Which share of Te replaced by S brings the density of YTlTe2 (R-3m) to 6.605 g/cm³, within 0.050 g/cm³, can be answered with PBEsol calculations in VASP, and that is what was done here. Only 0, 25, 50, 75 and 100 % are available as settings for the runs.

The first run, at 25 %, gives 6.732 g/cm³. The value is above the target. With only one run there is no way to know which direction helps, so a second calculation at 50 % follows and yields 6.610 g/cm³. The result is within the tolerance, which ends the search after two runs.